Goal: a volume per atom of 12.40 Å³ for Si5Ge6Sn (Pm), within 0.60 Å³, set by share of Ge replaced by C. All runs are PBEsol calculations in the unnamed plane-wave code. Permitted settings for the runs are 0, 16.7, 50, 83.3 and 100 %. Intermediate values are not available.

Starting at 0 % gives 22.33 Å³. The first run already used a setting at the end of the range, and its value came out too high. That leaves only the settings on one side of it, so the next run uses 16.7 %. It gives 20.20 Å³. A straight line through the last two runs reaches the target near 78 %. The nearest available setting, 83.3 %, gives 12.62 Å³. This is close enough to 12.40 Å³. The search is complete.